## The band gap of crystals of three elements and the search for a wanted value

Among 15 crystals of three elements, we look for one whose band gap comes to 1.29 eV within 0.10 eV, calculating the band gap with PBEsol in GPAW for one candidate after another. It should be said that the structures were not relaxed in these calculations but had been relaxed beforehand with r2SCAN.

Each candidate's mean atomic mass is known beforehand, as the following table shows.

```
candidate  structure  mean atomic mass (u)
YAlO3           P3m1                    33
Sc3InO6           Pc                    35
AlSbAs2         P3m1                    75
Mn3BeSe4       P-43m                    61
LiGaSe2        I-42d                    59
CuAuSn2         Pnnm                   124
Ta2NbCo9       P-3m1                    82
MgSiAs2        I-42d                    51
BaSbH            R3m                    87
ZrSeS           Imma                    67
Zn6Se5S           Cm                    68
InAlN2        Pmc2_1                    42
TlAg3Se2        C2/m                   114
ZrFe6Ge6      P6/mmm                    66
Mg3WS6         Fm-3m                    45
```

Earlier results for crystals of three elements show that those with a higher mean atomic mass mostly have a smaller band gap. This guides the choice among the candidates.

1. The search starts with Mg3WS6, and the result is 0.00 eV.
2. Being too low, this points towards a lower mean atomic mass. The candidate YAlO3, with a mean atomic mass of 33 u, gives 2.66 eV.
3. Taking the last two results as lying on a straight line, one expects the target near a mean atomic mass of 39 u. We therefore calculate InAlN2, whose mean atomic mass of 42 u is the closest left, and obtain 1.34 eV.

The search is complete with InAlN2, whose value of 1.34 eV is close enough to 1.29 eV.